Which of 8 cadmium-doped crystals has a change in volume per atom of 1.41 %, within 0.08 %? We calculate the change in volume per atom one candidate at a time with r2SCAN in the unnamed code.

The table below lists the distance to the site's neighbours for each candidate, taken from earlier calculations.

| candidate | crystal structure | defect | mean distance to neighbours (Å) |
|---|---|---|---|
| SrAl4O7 | C2/c | Cd-doped, cell of 48 atoms | 2.148 |
| Ag2HgSnTe2Se2 | Fmm2 | Cd-doped, cell of 32 atoms | 2.780 |
| ZnCu2GeS4 | I-42m | Cd-doped, cell of 40 atoms | 2.524 |
| SrPdAs | P6_3/mmc | Cd-doped, cell of 24 atoms | 2.572 |
| ZnWO4 | P2/c | Cd-doped, cell of 24 atoms | 2.236 |
| AlGa2In2As5 | R3m | Cd-doped, cell of 40 atoms | 2.614 |
| ScGaO3 | Cm | Cd-doped, cell of 30 atoms | 2.307 |
| Ti3Au | Pm-3n | Cd-doped, cell of 64 atoms | 2.886 |

For cadmium-doped crystals, earlier calculations suggest that the distance to the site's neighbours and the change in volume per atom tend to move in opposite directions: a larger distance to the site's neighbours mostly means a smaller change in volume per atom. That guides which candidate to try.

The search begins with Cd-doped ZnWO4. Its change in volume per atom is 3.72 %. Being too high, this points towards a larger distance to the site's neighbours. The candidate Cd-doped Ag2HgSnTe2Se2, with a distance to the site's neighbours of 2.780 Å, gives -0.12 %. Drawing a straight line through the last two points, the target should sit at a distance to the site's neighbours near 2.563 Å. The closest remaining candidate is Cd-doped SrPdAs at 2.572 Å, which gives 1.37 %. With that, the crystal we were after is found, after three runs.